**Candidates among single layers for a chosen ionisation energy**

Which of 14 single layers has an ionisation energy of 5.406 eV, to within 0.100 eV? Each candidate is calculated in turn with PBEsol+D3(BJ) in GPAW. All structures used here had previously been relaxed with PBE+D3(BJ).

Previously calculated values of the band gap are as follows for each candidate.

| candidate | band gap (eV) |
|---|---|
| CdI2 | 2.57 |
| Bi2BrClO2 | 2.39 |
| InCuTe2 | 0.87 |
| Li4I2O | 4.48 |
| Cd3HgBr3Cl5 | 2.71 |
| Bi2Te3 | 1.06 |
| Sb2Te3 | 0.79 |
| MgGeBr6 | 1.49 |
| CaHBr | 4.11 |
| MgZnBr4 | 3.45 |
| LiBiBr4 | 2.44 |
| BiSb3Te6 | 0.76 |
| Ga3Te2Se | 1.50 |
| As2S3 | 2.15 |

The choice is guided by earlier results for single layers: in these, the ionisation energy is mostly higher where the band gap is larger.

Starting with CaHBr, the result is 6.974 eV.

As the result is too high, the search moves to a smaller band gap, choosing As2S3 (2.15 eV). This gives 5.393 eV.

This is the crystal that matches 5.406 eV, so the search finishes here.